Using Quantum ESPRESSO with PW91, we looked for the pressure at which ZrGeO4 (Cmmm) attains a minimum direct gap of 1.360 eV, accepting results within 0.006 eV. Runs are available at 0, 1.5, 3, 4.5 and 6 GPa and at no other settings.

At 0 GPa, the starting point, the result is 1.327 eV. Because the first run was already at a limit of the range and came out too low, the remaining choices all fall on one side. 3 GPa was next in line and produced 1.389 eV.

A straight line through the last two runs reaches the target at about 1.6 GPa. The nearest available setting is 1.5 GPa, which gives 1.358 eV. The result falls within the tolerance, so this setting is the one we keep.